Search over biaxial strain in the (001) plane for the target mean nearest-neighbour distance of Al2In3P5 (I-4m2)

The aim here is to find the biaxial strain in the (001) plane at which Al2In3P5 (I-4m2) has a mean nearest-neighbour distance of 2.4676 Å, to within 0.0020 Å. The runs were done with PET-OMat-S in UPET. Calculations are available only at the following settings: -2, -1, 0, +1 and +2 %.

The search begins at +2 %, which gives 2.4989 Å. The value so far is too high. Since stretching a crystal usually moves its atoms apart, the next setting to try is 0 %, which gives 2.4829 Å. A straight-line estimate through the last two runs lands at about -1.9 %. Since -2 % is the nearest available setting, that was run next, giving 2.4669 Å. This is within the tolerance of the target, so the search stops here after three runs.